**Target maximum zone-centre phonon frequency without LO shift among crystals that contain sodium**

Which of 14 crystals that contain sodium has a maximum zone-centre phonon frequency without LO shift of 401.49 cm⁻¹, within 30.00 cm⁻¹? Candidates are calculated one at a time with PBE in VASP.

The following volumes per atom come from earlier calculations on the candidates.

```
candidate,structure,volume per atom (Å³)
NaScO2,I4_1/amd,11.66
Na6BiAs,P-6m2,28.51
Rb2Na2PBr,P4mm,33.95
Na3CuI4,P-43m,40.57
NaMgBO3,C2/c,10.30
Na4AsBr,I4/mmm,29.00
NaBiO2,R-3m,15.59
Na2CuSbI6,P4/m,37.66
KNaNbSbO6,Pmmm,12.72
K2NaFeF6,Fm-3m,15.15
NaCuTe,P4/nmm,23.17
NaI,rock salt,34.82
Na2LiF3,P-3m1,11.39
NaLuO2,R-3m,13.57
```

Among crystals that contain sodium, earlier results show that a larger volume per atom mostly goes with a lower maximum zone-centre phonon frequency without LO shift. This guides the choice of candidates.

Starting with NaLuO2, the result is 484.69 cm⁻¹. This is too high, so the next candidate has a larger volume per atom: NaBiO2, with 15.59 Å³. It gives 394.43 cm⁻¹. This crystal is the one sought, and the search ends.